**Screening crystals that contain tin for a given longitudinal speed of sound**

Among 12 crystals that contain tin, one with a longitudinal speed of sound of 6.50 km/s within 0.10 km/s is sought. Each candidate is calculated separately using PET-MAD-S 1.6 in UPET.

For all candidates the mean atomic mass is known in advance. The values are:

```
candidate      structure  mean atomic mass (u)
ZnSnSb2            I-42d                 106.9
Si6GeSn              R3m                  45.0
Cd2Sn2AsP3            C2                  78.8
IrSnSe            P2_1/c                 130.0
Ge4Sn3Te6Se           Cm                 106.5
SnPb2C3             Imm2                  94.9
Si5Ge2SnC4            Pm                  37.7
Sr4Al3InSn4         P3m1                  85.1
CuAuSnSb            P3m1                 125.2
InCu2Pd2SnBi2       P3m1                 123.9
Y2AlGe2Sn           C2/m                  78.1
Cu3AuPd2Sn6           R3                 109.4
```

Earlier results for crystals that contain tin show that those with a higher mean atomic mass mostly have a lower longitudinal speed of sound. This was used to guide the choice. The search begins with Y2AlGe2Sn, which gives 4.64 km/s. Because the result is too low, Si5Ge2SnC4 is calculated next, as its mean atomic mass of 37.7 u is lower. It gives 6.98 km/s. A straight line through the last two results puts the target at a mean atomic mass of about 46.0 u. Of the crystals left, Si6GeSn comes nearest, at 45.0 u, and gives 6.38 km/s. Based on the results and the rule used to guide the search, the crystal sought should have a mean atomic mass between 37.7 u and 45.0 u. None of the remaining candidates falls within these limits, so the search was stopped. The nearest value came from Si6GeSn (6.38 km/s).